### Finding the biaxial strain in the (0001) plane that gives Al2PN (P3m1) a chosen mean nearest-neighbour distance

For Al2PN (P3m1), the question is which biaxial strain in the (0001) plane brings the mean nearest-neighbour distance to 2.0260 Å within 0.0010 Å. Calculations with PET-OMat-S in UPET were used to find out. In practice, runs were possible at the following settings and no others: -2.4, -1.2, 0, +1.2 and +2.4 %.

Starting at 0 % gives a value of 2.0375 Å. It is known that stretching a crystal usually moves its atoms apart. As the result up to this point was too high, this pointed towards -1.2 %, which gave 2.0319 Å. A linear estimate based on the last two runs gives about -2.5 %. The nearest available setting is -2.4 %, and there the result is 2.0264 Å. This is close enough to 2.0260 Å to meet the tolerance, and so the search ended.